## Search among crystals of space group P3m1 for a crystal with a given effective electron mass

We search 11 crystals of space group P3m1 for an effective electron mass of 0.20 mₑ, within 0.01 mₑ, with one PBE+D3 calculation in SIESTA 5.4.2 per candidate.

From earlier calculations, the candidates have the following minimum direct gaps.

| candidate | minimum direct gap (eV) |
|---|---|
| MgCd5Se4S2 | 1.02 |
| MgZnPI | 0.96 |
| Cd2PbTe3 | 1.27 |
| LiAuIBr | 0.88 |
| Zn2TeSe | 0.56 |
| ZnCd5Se4S2 | 0.85 |
| HgPbSe2 | 0.97 |
| Cd5HgSe4S2 | 0.40 |
| Cd5SnSe4S2 | 0.81 |
| Ga4TeSeS2 | 0.40 |
| ZnPbTe2 | 1.03 |

Earlier results for crystals of space group P3m1 show that those with a larger minimum direct gap mostly have a larger effective electron mass, which guides the choice. For the first candidate, MgCd5Se4S2, the effective electron mass is 0.12 mₑ. This is too low, so a crystal with a larger minimum direct gap follows: Cd2PbTe3 (1.27 eV), which gives 0.20 mₑ. The search therefore ends here, with this crystal as the one sought.